### Crystals of three elements: a search by minimum direct gap

Here we have 11 crystals of three elements, and we look for one with a minimum direct gap of 0.311 eV, within 0.070 eV. The minimum direct gap is calculated for one candidate at a time with PBE in FLEUR. The crystal structures themselves come from an earlier relaxation with rev-vdW-DF2, a separate method. Before we start, the table shows the known mean atomic mass of every candidate.

| candidate | structure | mean atomic mass (u) |
|---|---|---|
| GePbO2 | P4/nmm | 78 |
| Ge2As2Te5 | P-3m1 | 104 |
| Sc2Ge2O5 | P-3m1 | 35 |
| GeSnO2 | P4/nmm | 56 |
| GeBi4Te7 | P-3m1 | 150 |
| ZnCdBr4 | P2/m | 83 |
| GeSnO2 | P4mm | 56 |
| Sc4GeTe7 | P-3m1 | 95 |
| GeSb2Se4 | R3m | 90 |
| PbBi2Se4 | R-3m | 134 |
| GeBi2Te4 | R-3m | 143 |

Here is a helpful pattern from earlier results: among crystals of three elements, the minimum direct gap mostly falls as the mean atomic mass rises. So we let the mean atomic mass guide our choice.

We begin with Sc4GeTe7, and the result is 1.000 eV. Too high. So we look for a higher mean atomic mass and choose PbBi2Se4, at 134 u. Its result is 0.343 eV. This is the one we were after, with the target of 0.311 eV met, and the search ends after two runs.